Here the strain along [0001] under uniaxial stress is varied until the volume per atom of KSrCO3F (P-6m2) lies within 0.030 Å³ of 16.208 Å³. Every run uses PBEsol and the unnamed program. It should be borne in mind that the computations are limited to 0, +1.5, +3 and +4.5 %.

The opening run is made at 0 %, and it returns 15.854 Å³. As the current value is too low and stretching a crystal usually gives it more volume, the search moves to +3 %. This gives 16.193 Å³. We are within the tolerance, so the search is complete.